At what pressure is the change in volume per atom of LiNbO3 (R-3c) equal to -3.593 %, within 0.100 %? We answer with PBEsol runs in Quantum ESPRESSO 7.5. We may compute the crystal at 1.5, 3, 4.5 and 6 GPa and at no other setting.

Start at 3 GPa: the result is -1.861 %. This is too high, and one run cannot show which way to go, so a second run is made at 4.5 GPa. It gives -2.735 %. The last two runs, joined by a straight line, meet the target at about 6.0 GPa. At 6 GPa, the nearest setting, the result is -3.548 %. Close enough to -3.593 %, within the tolerance. Done.